Which biaxial strain in the (001) plane gives Ge2SiN4 (Pm) the wanted minimum direct gap

Here I determine the biaxial strain in the (001) plane at which Ge2SiN4 (Pm) reaches a minimum direct gap of 4.291 eV, within 0.020 eV, by calculation with HSE06@PBE in GPAW 26.7.0. All structures were first relaxed with PBEsol, and I used them as they were. Only the following settings can be computed: 0, +1, +2 and +3 %.

At 0 % I obtain 4.406 eV.

Starting from the extreme setting gave a value that is too high, so I move inward to +2 %. The result is 4.159 eV.

A straight line through the last two runs reaches the target at about +0.9 %. The nearest available setting is +1 %, which gives 4.290 eV.

I am now within the tolerance of the target and stop after three runs.